**Crystals of space group Pn-3m with a given formation energy**

Target: a formation energy of -0.4182 eV/atom (within 0.0200 eV/atom) among 9 crystals of space group Pn-3m. Candidates are calculated one at a time with SevenNet-0 using SevenNet. Earlier calculations provide the mean nearest-neighbour distance for all candidates, as shown here.

```
candidate,mean nearest-neighbour distance (Å)
Cu2O,1.85
Mg3Sb2,2.87
Zn3P2,2.47
Mg3P2,2.62
Mg3Bi2,2.97
Cd3Bi2,3.04
Sn3Bi2,3.18
V2MnGa2Ni3,2.50
Mg3As2,2.69
```

Among crystals of space group Pn-3m, a larger mean nearest-neighbour distance has mostly gone with a higher formation energy in earlier results. The choice of the next candidate relies on this, within crystals of space group Pn-3m only.

Starting with Zn3P2, the calculated formation energy is -0.0492 eV/atom. The next candidate, Cu2O, has a smaller mean nearest-neighbour distance of 1.85 Å and gives -0.4261 eV/atom. This crystal is the one sought, and the search ends after two runs.